Calculations with VASP at the PBEsol level are employed to determine the pressure at which the lattice parameter c of Sn (I4_1/amd) equals 3.1285 Å within 0.0030 Å. Calculations are available only at 0, 1, 2 and 3 GPa, so the answer has to be drawn from these settings.

Starting at 0 GPa, one obtains 3.1764 Å. The result so far was too high, and since pressure usually shortens the lattice parameters, the next run used 2 GPa, which gave 3.1387 Å. Linear estimation from the two most recent results places the target near 2.5 GPa. The closest setting on offer is 3 GPa, where the result is 3.1221 Å. The target of 3.1285 Å falls between the results for 2 GPa and 3 GPa, two neighbouring settings, and since neither is within the tolerance, the search concluded without a match. The closest result is that of 3 GPa, at 3.1221 Å, while a straight line between the two points meets the target at about 2.6 GPa.